**Screening crystals of space group Pmm2 by minimum direct gap**

Task: which of 9 crystals of space group Pmm2 has a minimum direct gap of 1.29 eV, within 0.08 eV? We calculate the minimum direct gap with PBEsol in Quantum ESPRESSO 7.5, one candidate at a time.

Here is the formation energy for each candidate, taken from earlier calculations.

```json
[
  {"candidate": "RbLiTa2O6", "formation energy (eV/atom)": -2.688},
  {"candidate": "ZrSnPb2O6", "formation energy (eV/atom)": -2.006},
  {"candidate": "Al3GaAs3P", "formation energy (eV/atom)": -0.429},
  {"candidate": "AlGa3SbAs3", "formation energy (eV/atom)": -0.270},
  {"candidate": "Al2GaBN4", "formation energy (eV/atom)": -1.008},
  {"candidate": "YScAl2N4", "formation energy (eV/atom)": -1.495},
  {"candidate": "SrCaTi2O6", "formation energy (eV/atom)": -3.242},
  {"candidate": "Sc2AlInN4", "formation energy (eV/atom)": -1.240},
  {"candidate": "BaCaZr2O6", "formation energy (eV/atom)": -3.313}
]
```

This rule holds for crystals of space group Pmm2 in earlier results: if the formation energy is higher, the minimum direct gap is mostly smaller. It guides the search.

First we calculate AlGa3SbAs3. Its minimum direct gap is 0.30 eV. This is too low. So we pick a crystal with a lower formation energy: Sc2AlInN4, with -1.240 eV/atom. It gives 1.47 eV. A straight line through the last two results reaches the target at a formation energy of about -1.091 eV/atom. The nearest remaining candidate is Al2GaBN4, with -1.008 eV/atom. We get 2.93 eV. With Al2GaBN4, we are further from the target than before. The rule of thumb is not exact, and the formation energy is not the whole story. We continue. To bring the value down, the next candidate is Al3GaAs3P, with a higher formation energy, namely -0.429 eV/atom. Its result is 1.34 eV. This matches the target of 1.29 eV. The search ends here.